# Selecting from crystals that contain chlorine by mean nearest-neighbour distance

This section searches 11 crystals that contain chlorine for a mean nearest-neighbour distance of 2.7001 Å, within 0.0200 Å. Each candidate is calculated in turn with PBEsol in GPAW.

The table below lists the known mean atomic mass of each candidate.

```
candidate,structure,mean atomic mass (u)
CsK2GaCl6,Fm-3m,49.35
Rb2SeI3Cl3,R3m,81.88
SnCl2,Pnma,63.20
CuAgCl2,P-4m2,60.58
CsRbSn2Cl6,P4/mmm,66.85
MnInCl3,R3m,55.22
Rb3Ge3I6Br2Cl,Cm,95.40
ScNbN2Cl2,P-6m2,39.46
RbAgCl2,P-3m1,66.06
AlCuAsCl,R3m,50.23
Na2CdCl4,Pbam,42.88
```

Within crystals that contain chlorine, the mean nearest-neighbour distance is mostly larger where the mean atomic mass is higher. This rule from earlier results directs the search.

A first calculation for CuAgCl2 yields a mean nearest-neighbour distance of 2.3641 Å. The result is too low. So the search turns to a higher mean atomic mass. The choice is Rb2SeI3Cl3, at 81.88 u. Its result is 2.8090 Å. This result is too high. A crystal with a lower mean atomic mass is therefore next. This is RbAgCl2, with a mean atomic mass of 66.06 u. It gives 2.8769 Å. The value for RbAgCl2 moved away from the target. This shows that the mean atomic mass is only part of the picture. The search proceeds. With the result above the target, we turn to a lower mean atomic mass. The candidate SnCl2 has a mean atomic mass of 63.20 u and gives 2.6986 Å. This is within the tolerance. This crystal is the one sought.